# Minimum direct gap of crystals with the rock-salt structure: search for a target value

Calculations with PBE in PySCF were made, one candidate at a time, to find which of 9 crystals with the rock-salt structure had a minimum direct gap of 2.433 eV within 0.200 eV. Before these calculations, the structures had been relaxed with r2SCAN. The candidates, with their mean atomic mass as already known:

```
candidate	mean atomic mass (u)
GeTe	100.1
CaO	28.0
BaSe	108.2
PbTe	167.4
PbS	119.6
CaSe	59.5
LiBr	43.4
SrS	59.8
BaTe	132.5
```

The choice was guided by earlier results for crystals with the rock-salt structure, in which a higher mean atomic mass mostly went with a smaller minimum direct gap.

The first candidate was CaSe, with a minimum direct gap of 3.161 eV. The result was too high. Next came SrS, with a higher mean atomic mass of 59.8 u, which gave 3.336 eV. Against the rule of thumb, SrS took the result further from the target. The mean atomic mass was clearly not the only factor, and the search continued. Being too high, the result pointed to a higher mean atomic mass. BaSe (108.2 u) was calculated next and gave 2.302 eV. The crystal sought had been found, after three runs.